Our goal is to find, among 12 crystals that contain tin, a crystal with a density of 4.068 g/cm³, to within 0.100 g/cm³. The density is calculated with PBE in the unnamed code, one candidate at a time. For every candidate we already know the mean atomic mass, listed below.

```
candidate	structure	mean atomic mass (u)
SnH	P6_3mc	59.9
ZnSnO3	R3c	46.4
Sn2TeO3	P4/mmm	68.8
Sn3Se2	P4/nmm	102.8
HfAg2Sn2	I4/mmm	126.3
Sn4Te	Pm-3m	120.5
Sr2SnB6	Fm-3m	39.9
GaSnAs	P-6m2	87.8
SnP2	R-3m	60.2
Si2Sn	R-3m	58.3
GeSn6	P4/mmm	112.1
GeSn2P2	I4/mmm	74.4
```

For crystals that contain tin, earlier results suggest that a higher mean atomic mass mostly goes with a higher density. That tells us which candidate to try.

We begin with Sn4Te. The calculation gives 5.013 g/cm³.

Too high. Sn3Se2, whose mean atomic mass is 102.8 u, is lower in mean atomic mass and gives 5.982 g/cm³.

That went the wrong way: Sn3Se2 took us away from the target. The mean atomic mass is only a rough guide. Since the result is too high, Sn2TeO3 is chosen next for its lower mean atomic mass of 68.8 u. Its calculated value is 4.119 g/cm³.

This is the crystal we were looking for, so the search ends here.